This search looks for a crystal with a volume per atom of 19.2 Å³, within 0.9 Å³, among 10 crystals of space group P-6m2. Each candidate in turn gets a PBE calculation in VASP.

For all candidates, the mean atomic mass is available beforehand, as listed below.

| candidate | mean atomic mass (u) |
|---|---|
| Hf2C | 123.00 |
| SiBN | 17.63 |
| Nb2Te | 104.47 |
| Lu2Sc3N | 83.14 |
| RbGeBr2 | 79.48 |
| PdB4 | 29.93 |
| Sc5SbSe2 | 63.06 |
| Sc3Te2 | 78.01 |
| Al3Cl | 29.10 |
| AgRhF4 | 47.80 |

Earlier results for crystals of space group P-6m2 show that those with a higher mean atomic mass mostly have a larger volume per atom. This guides the choice of the next candidate.

1. A calculation on PdB4 opens the search and returns 9.2 Å³.
2. This is too low, so the next candidate has a higher mean atomic mass: Sc5SbSe2, at 63.06 u. It gives 43.2 Å³.
3. A straight line through the last two results puts the target at a mean atomic mass of about 39.67 u. Of the remaining candidates, AgRhF4 comes nearest (47.80 u) and gives 13.4 Å³.

The search ends here without a match. The results so far and the search rule place the wanted crystal at mean atomic mass between 47.80 u and 63.06 u, but none of the untried candidates falls in that range. The closest result is that of AgRhF4, at 13.4 Å³.